Among 8 crystals that contain selenium, one with a volume per atom within 0.200 Å³ of 25.077 Å³ is sought. Calculations with r2SCAN+rVV10 in VASP are run for one candidate at a time.

For each candidate, the table gives the mean atomic mass, which is known beforehand.

```
candidate          mean atomic mass (u)
PtSn3Se8 (P-3m1)                  98.58
Ge5Sn3Se8 (P1)                    84.44
ZrHf3Te2Se6 (Pm)                 112.98
Sn8Se5S3 (P1)                     90.04
PdSe2 (CdI2 type)                 88.12
MoSnSeS3 (Pm)                     64.97
Sc2Ge2Se5 (P-3m1)                 70.00
PbSe (P6_3mc)                    143.09
```

Guided by earlier results for crystals that contain selenium, the search assumes that a higher mean atomic mass mostly means a larger volume per atom. A first calculation for Sc2Ge2Se5 yields a volume per atom of 23.439 Å³. Too low. The search turns to Ge5Sn3Se8, whose mean atomic mass of 84.44 u is higher, and finds 25.098 Å³. The search ends here, since this crystal meets the target of 25.077 Å³.